Target volume per atom for W3MoS8 (R3m) and the biaxial strain in the (0001) plane that gets there

We want the biaxial strain in the (0001) plane that brings the volume per atom of W3MoS8 (R3m) to 16.48 Å³, give or take 0.03 Å³. Calculations with LDA, run in SIESTA 5.4.2, are used to find it. Worth bearing in mind that runs are limited to -2.25, -1.5, -0.75 and 0 %.

First run at 0 %: 16.81 Å³. -0.75 % was chosen next because stretching a crystal usually gives it more volume and the last value was too high. It comes out at 16.64 Å³. On a straight line through the last two results, the target would lie at about -1.46 %. The nearest setting to hand is -1.5 %. It gives 16.47 Å³. That is near enough to 16.48 Å³. Search finished after three runs.

Full list of runs, earliest at the top:

```
strain (%)  volume per atom (Å³)
0                          16.81
-0.75                      16.64
-1.5                       16.47
```